Finding the strain along [111] under uniaxial stress that gives Cr2CuSe4 (spinel) the wanted mean nearest-neighbour distance

The question is at which strain along [111] under uniaxial stress the mean nearest-neighbour distance of Cr2CuSe4 (spinel) reaches 2.4200 Å, within 0.0004 Å. I answered it with PET-OMat-S calculations in UPET 0.3.1. For reference, the setup only allows runs at -2.25, -1.5, -0.75 and 0 %.

The first run, at −1.5 %, gives 2.4225 Å. The current value is too high, and stretching a crystal usually moves its atoms apart. That makes −2.25 % the sensible next step. It gave 2.4198 Å. That's within the tolerance, so the search is done.